Which of 12 crystals that contain niobium has a minimum direct gap of 0.43 eV, within 0.10 eV? Candidates are calculated one after another with revPBE, run in SIESTA 5.4.2. Structures were relaxed beforehand with PBEsol, not with the method used here.

The candidates, with their known mean atomic mass:

| candidate | mean atomic mass (u) |
|---|---|
| LiNbS3 (R3c) | 39 |
| K2TaNbO6 (R3m) | 45 |
| Ba2NbInO6 (P4/mmm) | 58 |
| Li2TaNbO6 (R-3) | 38 |
| TaNbH2O6 (R3) | 37 |
| NbSbO4 (Cmmm) | 46 |
| TaNbBi2O8 (Pm) | 68 |
| Li2TaNbO6 (R3) | 38 |
| NbCuS3 (R3c) | 51 |
| NbAgS3 (R3c) | 59 |
| Na2TaNbO6 (R3) | 42 |
| NaNbS3 (R3c) | 42 |

Previous results for crystals that contain niobium indicate that a higher mean atomic mass mostly comes with a smaller minimum direct gap. Candidates were chosen with this in mind.

A first calculation, for NbCuS3, gives 0.32 eV. Below target, so the next candidate has a lower mean atomic mass: NbSbO4 at 46 u, giving 0.49 eV. This crystal is the one sought, and the search ends.